The goal is a band gap of 0.937 eV, to within 0.040 eV, among 12 films that contain gallium. Candidates are calculated one after another with PBE in GPAW 26.7.0.

Previous calculations provide the mean nearest-neighbour distance for each candidate, shown in the table.

```
candidate           crystal structure    film  mean nearest-neighbour distance (Å)
AlGa(100)                        Aem2  13.7 Å                                2.574
GaAs(10-10)                  wurtzite  10.5 Å                                2.462
ScTaGa2Si2(100)                    C2   8.9 Å                                2.568
GaInBiI(10-10)                 P6_3mc   4.4 Å                                2.866
Ga5InAs6(010)                      Cm   6.2 Å                                2.503
Al3Ga2SbAs4(11-20)                R3m   8.3 Å                                2.492
Ga2SbAs(11-20)                    R3m   6.4 Å                                2.539
GaTlTeSe(100)                  P4/mbm   8.5 Å                                2.717
GaCuTeSe(010)                      Cc   8.3 Å                                2.451
Li4Mg2GaAu(11-20)                 R3m  11.5 Å                                2.751
BaGa2As2(010)                  P2_1/c  15.2 Å                                2.646
Ga2InAs3(11-20)                  P3m1   8.3 Å                                2.511
```

Guide for the choice: in earlier results for films that contain gallium, the band gap was mostly smaller where the mean nearest-neighbour distance was larger.

1. The calculation for ScTaGa2Si2(100), the first candidate, yields 0.000 eV.
2. Too low, so next comes a crystal with a smaller mean nearest-neighbour distance: GaCuTeSe(010), at 2.451 Å. It gives 1.008 eV.
3. The linear estimate is a mean nearest-neighbour distance of about 2.459 Å. Of the remaining candidates, GaAs(10-10) comes closest with 2.462 Å, and it gives 0.874 eV.

No crystal was found. Judging by the results and the search rule, the mean nearest-neighbour distance should lie between 2.451 Å and 2.462 Å, yet every remaining candidate falls outside this interval. Closest was GaAs(10-10), with 0.874 eV.